To see where the mean nearest-neighbour distance of IrO2 (rutile) comes to 1.9740 Å within 0.0020 Å, I varied the biaxial strain in the (110) plane and calculated each case with PBEsol in VASP 6.6.1. I can't choose the setting freely. The runs can be done at -2, -1, 0, +1 and +2 % and at no other values.

The first calculation was at 0 %. It came out at 1.9593 Å.
The last result was too low, and since stretching a crystal usually moves its atoms apart, +2 % was the sensible next setting. That run gave 1.9775 Å.
The results at 0 % and +2 % enclose the target, and a run at +1 % between them gave 1.9683 Å.
I ended without a setting that works. +1 % and +2 % are adjacent settings whose results bracket 1.9740 Å, yet both miss the tolerance. +2 % comes closest at 1.9775 Å, and interpolating linearly puts the target near +1.6 %.

Listed in the order I made them, these are all the runs mentioned above.

| strain (%) | mean nearest-neighbour distance (Å) |
|---|---|
| 0 | 1.9593 |
| 2 | 1.9775 |
| 1 | 1.9683 |